The task is to find, among 17 films with (010) faces, a crystal whose ionisation energy is 5.02 eV, with a tolerance of 0.08 eV. Each candidate is calculated in turn using r2SCAN in GPAW. Previous calculations provide the band gap of each candidate, and the table below gathers them together.

```
candidate,crystal structure,film,band gap (eV)
MgZn2Se3(010),Imm2,6.1 Å,2.70
B3SbAs2(010),Imm2,10.5 Å,0.21
PbF2(010),Pnma,5.8 Å,4.80
SrSO3(010),P2_1/m,5.3 Å,4.72
ZnCd2Te2Se(010),Imm2,8.8 Å,1.55
SiGe5(010),Imm2,"18.2 Å, H-capped",0.88
AlIn2SbP2(010),Imm2,8.6 Å,0.85
Ge2SiN4(010),P2_1/m,4.5 Å,0.83
AlGaInAs3(010),Imm2,4.1 Å,1.72
GeSnTe2(010),Cm,12.9 Å,0.81
Al2In2BP5(010),Cm,3.8 Å,2.11
Si2N2O(010),Cmc2_1,8.3 Å,3.61
Al5GaSb6(010),Cm,13.2 Å,0.97
CaCl2(010),Pnnm,12.8 Å,5.89
Cd5HgS6(010),Cm,6.3 Å,1.89
AlGa4As5(010),Cm,4.0 Å,2.01
CuAsS(010),Pnma,5.6 Å,1.11
```

Among films with (010) faces, a larger band gap has mostly gone together with a higher ionisation energy in earlier results, and this is used to choose among the candidates.

The first candidate is GeSnTe2(010), whose ionisation energy comes out as 4.84 eV. The result is below the target. We therefore move to a larger band gap and take Al5GaSb6(010) (0.97 eV), which gives 5.02 eV. That matches the target, 5.02 eV, and the search ends here.